The task is to find the pressure at which Ba2ZrTiO6 (P4/mmm) has a density of 6.28 g/cm³. A deviation of 0.01 g/cm³ is allowed. Each run uses rev-vdW-DF2 in CP2K. Only a fixed set of settings is available. These are 0, 2, 4, 6 and 8 GPa.

A first run at 0 GPa gives 6.00 g/cm³. The result so far is too low. We know that pressure raises the density. So the next run uses 4 GPa. It gives 6.14 g/cm³. A straight line through the last two runs reaches the target at about 8.0 GPa. The nearest available setting is 8 GPa. It gives 6.27 g/cm³. The value lies within the tolerance. We stop after three runs.